**A target formation energy among crystals of space group C2 that contain phosphorus**

We have 16 crystals of space group C2 that contain phosphorus and want one with a formation energy of -0.55 eV/atom, give or take 0.03 eV/atom. The formation energy is obtained from PBE calculations in GPAW, for one candidate after another. The volume per atom of each candidate is known from earlier calculations and is listed below.

```
candidate     volume per atom (Å³)
Al7As4P3                     22.39
Zn2GeP2I2                    28.32
Zn2Ge2AsP3                   21.24
Al3InB2As4P2                 20.10
NaFeP2S7                     24.29
ZnAl2P2I2                    28.52
Ta3NbAs3P                    17.21
Mg2Ge2AsP3                   23.30
Nb8AsP7                      16.18
TaNbP2                       15.94
Nb4AsP3                      16.39
Ta3NbP4                      15.93
Mg2Ge2As3P                   24.77
Al5Sb2AsP2                   24.73
Al3As2PO12                   14.31
Al5Sb2As2P                   25.35
```

Earlier results for crystals of space group C2 that contain phosphorus show that those with a larger volume per atom mostly have a higher formation energy. This guides the choice of the next candidate.

Our first choice is Mg2Ge2As3P. Its formation energy is -0.29 eV/atom. To bring the value down, we pick Al7As4P3, whose volume per atom of 22.39 Å³ is smaller. This yields -0.55 eV/atom. The result for Al7As4P3, -0.55 eV/atom, lies within the tolerance, so we stop here.